We sought, among 14 crystals of space group R3m that contain nitrogen, a crystal with an elastic constant C44 of 95.20 GPa to within 6.00 GPa. Candidates were calculated one after another with PET-OMat-S using UPET. The formation energy of each candidate, known from earlier calculations, is listed in the following table.

| candidate | formation energy (eV/atom) |
|---|---|
| Al2In3P4N | −0.25 |
| Li2Cd2AsN | −0.15 |
| YAlN2 | −1.22 |
| AlGa2BN4 | −0.67 |
| Y3Sc2Al2N7 | −1.53 |
| TiTa2Nb2N5 | −1.09 |
| HfTiN2 | −1.49 |
| MgGeN2 | −0.43 |
| ZrTi3MoN5 | −1.45 |
| AlGaIn3N5 | −0.28 |
| AlB4PN4 | −0.70 |
| Hf2TiNb2N5 | −1.47 |
| ZnGeN2 | −0.07 |
| InB4PN4 | −0.23 |

Among crystals of space group R3m that contain nitrogen, a higher formation energy has mostly been found together with a lower elastic constant C44 in earlier results, and the selection of candidates was guided accordingly.

For ZnGeN2, the first candidate, the calculation yields 68.91 GPa. With the value below the target, the search moved to Al2In3P4N, a crystal with a lower formation energy (−0.25 eV/atom), which gives 32.48 GPa. The value for Al2In3P4N departs further from the target, against the expected trend, so the formation energy evidently does not determine the outcome alone. Since the result is too low, AlB4PN4, whose formation energy is lower at −0.70 eV/atom, was calculated next, giving 151.45 GPa. A straight line through the two most recent results meets the target at a formation energy near −0.49 eV/atom. The nearest remaining candidate, MgGeN2 with −0.43 eV/atom, gives 55.80 GPa. Linear estimation from the two most recent results points to a formation energy of about −0.54 eV/atom. Among the remaining crystals, AlGa2BN4, with −0.67 eV/atom, is closest and gave 97.20 GPa. This agrees with the target of 95.20 GPa within the tolerance, so this crystal is the one sought, identified after five runs.